We have 15 crystals that contain indium. We want one with a density of 3.9 g/cm³, give or take 0.2 g/cm³. Each candidate is calculated in turn, using r2SCAN in the unnamed code. We already know the mean atomic mass for every candidate. Here it is:

```json
[
  {"candidate": "InW (CsCl type)", "mean atomic mass (u)": 149},
  {"candidate": "Cs2InAgBr3Cl3 (Cmcm)", "mean atomic mass (u)": 83},
  {"candidate": "ScInF6 (R-3)", "mean atomic mass (u)": 34},
  {"candidate": "In2Ni2SnSb (P-4m2)", "mean atomic mass (u)": 98},
  {"candidate": "In3Ag5O4 (P2)", "mean atomic mass (u)": 79},
  {"candidate": "AlGaIn2Se6 (Cm)", "mean atomic mass (u)": 80},
  {"candidate": "GaIn7Sb7N (Cm)", "mean atomic mass (u)": 109},
  {"candidate": "LaInSe3 (Pnma)", "mean atomic mass (u)": 98},
  {"candidate": "InAuSn (C2/m)", "mean atomic mass (u)": 144},
  {"candidate": "Sc3InN4 (Pmm2)", "mean atomic mass (u)": 38},
  {"candidate": "LaInAu (P-62m)", "mean atomic mass (u)": 150},
  {"candidate": "NaSrInHg (P4/nmm)", "mean atomic mass (u)": 107},
  {"candidate": "Al2Ga4In2As5N3 (Pm)", "mean atomic mass (u)": 61},
  {"candidate": "AlIn3As4 (P-43m)", "mean atomic mass (u)": 84},
  {"candidate": "AlGaInP3 (P3m1)", "mean atomic mass (u)": 51}
]
```

Among crystals that contain indium, a higher mean atomic mass mostly goes with a higher density. This guides our choice.

Candidate one is LaInSe3, with a result of 6.1 g/cm³. Above the target, so the next candidate should have a lower mean atomic mass. Al2Ga4In2As5N3, at 61 u, gives 5.4 g/cm³. Since the value exceeds the target, the next candidate should have a lower mean atomic mass. This is Sc3InN4, at 38 u, which yields 4.6 g/cm³. Too high, so the next pick has a lower mean atomic mass. That is ScInF6, at 34 u, and it comes out at 3.7 g/cm³. That is our crystal. In total we made four runs.